I want the biaxial strain in the (100) plane at which Si2GeN4 (Pm) has a mean nearest-neighbour distance of 1.7275 Å, to within 0.0010 Å. The runs are PET-OMAD-S calculations in UPET 0.3.1. The settings available to me are -3.6, -2.4, -1.2 and 0 %, and no others.

Run 1, at 0 %, gives 1.7498 Å.

The value so far is too high. Since stretching a crystal usually moves its atoms apart, I moved to -2.4 %, which gives 1.7351 Å.

The linear estimate from the last two runs is about -3.6 %. Nearest setting available: -3.6 %. Result: 1.7271 Å.

This is close enough to 1.7275 Å, and the search ends.